We want to find the pressure that brings the density of Sc2Ge2O7 (C2/m) to 4.29 g/cm³, within 0.02 g/cm³. The density is calculated with PBEsol, using VASP. Only the settings 0, 3, 6, 9 and 12 GPa can be used for the calculations.

Starting at 0 GPa, the calculation gives 4.21 g/cm³. With the result too low, the choice of the next setting follows from the fact that pressure raises the density. Running 3 GPa gives 4.30 g/cm³.

This meets the tolerance, and no further runs are needed. An interpolation between the runs gives about 2.67 GPa as the setting for exactly 4.29 g/cm³.